Using VASP with PBEsol, we look for the strain along [100] under uniaxial stress at which the density of Ta2W2CN3 (Imm2) comes to 15.46 g/cm³, to within 0.02 g/cm³. Sampling is restricted to -1.2, 0, +1.2 and +2.4 %, with nothing in between.

With 0 % as the starting point, the value is 15.58 g/cm³. Next is +1.2 %, chosen because stretching a crystal usually lowers its density and the value so far is too high. It gives 15.47 g/cm³. The target of 15.46 g/cm³ is met within the tolerance, and the search is complete after two runs.